The problem is to find the pressure at which the lattice parameter a of SiO2 (Pa-3) reaches 4.4051 Å, within 0.0010 Å. Calculations with HSE06 in the unnamed code are used to answer it. Calculations are available only at the following settings: 0, 1.5, 3 and 6 GPa.

We begin at 0 GPa, which yields 4.4294 Å. Because pressure usually shortens the lattice parameters, a result that is too high tells us on which side of the current setting to look. The next run uses 1.5 GPa and yields 4.4233 Å. Drawing a straight line through the two most recent points, we expect the target at roughly 6.0 GPa. The closest setting we can use is 6 GPa. It gives 4.4057 Å. The result therefore meets the target within the tolerance. In total, three runs were needed.